Candidates from a set of 13 crystals of space group R-3m are calculated in turn, with PBEsol in the unnamed code, until one has a maximum zone-centre phonon frequency without LO shift within 20 cm⁻¹ of 256 cm⁻¹. Earlier calculations give the volume per atom for every candidate. The values are as follows.

```
candidate,volume per atom (Å³)
K4PI,43.06
ScVN2,9.55
CuPdO2,10.92
Ta2BP,13.86
In2CO,13.43
InCuSn,21.01
Si3Sn2,25.28
Ba3Ta2O8,17.06
ZrTaGe2,18.59
Nb2W3,16.33
NaCoO2,9.26
Ge8Te4SeS3,22.59
K4PbP2,37.00
```

Previous results for crystals of space group R-3m relate the two properties. Those with a larger volume per atom mostly have a lower maximum zone-centre phonon frequency without LO shift, and this directs the choice.

The first candidate is Ta2BP. Its maximum zone-centre phonon frequency without LO shift comes out as 640 cm⁻¹.

This is too high, so a crystal with a larger volume per atom is next: K4PbP2, with 37.00 Å³. It gives 225 cm⁻¹.

Since the value is too low, the search moves to a smaller volume per atom. Ge8Te4SeS3, with 22.59 Å³, gives 184 cm⁻¹.

The value for Ge8Te4SeS3 went against the rule of thumb, away from the target. This shows that the volume per atom does not account for everything. The search carries on. Since the value is too low, the search moves to a smaller volume per atom. InCuSn, with 21.01 Å³, gives 160 cm⁻¹.

InCuSn does not follow the expected trend, since its result lies further from the target. The volume per atom is not the only influence. The search is continued. To raise the value, a candidate with a smaller volume per atom is taken: Nb2W3, at 16.33 Å³. The result is 250 cm⁻¹.

This crystal is the one sought, and the search ends.